Task: among 13 crystals that contain zinc, find one whose effective hole mass is 0.458 mₑ, within 0.040 mₑ. Candidates are computed one after another. We use PBE in GPAW. The structures used here come from a relaxation with PBEsol. Earlier calculations give the minimum direct gap of each candidate. The table lists these values.

| candidate | minimum direct gap (eV) |
|---|---|
| ZnAl2SiN4 (Pm) | 2.466 |
| MgZnSeS (P3m1) | 2.047 |
| ZnSiN2 (R-3m) | 2.865 |
| ZnCd3HgS5 (Cm) | 0.848 |
| ZnSiP2 (I-42d) | 1.283 |
| MgZn4CdO6 (P3m1) | 0.383 |
| Zn2AsI (P3m1) | 0.347 |
| ZnCd3TeSe3 (P3m1) | 0.633 |
| MgZn2CdTe4 (Pm) | 1.287 |
| MgZnSn2O6 (R3) | 2.150 |
| ZnCdGeO4 (Imma) | 0.849 |
| ZrZnBr6 (R-3) | 2.114 |
| ZnGeN2 (R-3m) | 1.107 |

Earlier results for crystals that contain zinc show a pattern. Those with a larger minimum direct gap mostly have a larger effective hole mass. This guides the choice.

The first calculation is for ZnCdGeO4. It yields 1.093 mₑ. The value is too high. We choose Zn2AsI, whose minimum direct gap is smaller, at 0.347 eV. It returns 0.151 mₑ. Draw a straight line through the last two points. It meets the target near a minimum direct gap of 0.511 eV. ZnCd3TeSe3 is closest, at 0.633 eV, and yields 0.209 mₑ. The value is too low. We choose ZnCd3HgS5, whose minimum direct gap is larger, at 0.848 eV. It returns 0.287 mₑ. Result: no crystal found. According to the rule that guided the search, the minimum direct gap should fall between 0.848 eV and 0.849 eV. The untried candidates all lie outside this range. The nearest value came from ZnCd3HgS5, with 0.287 mₑ. In total, four runs were made.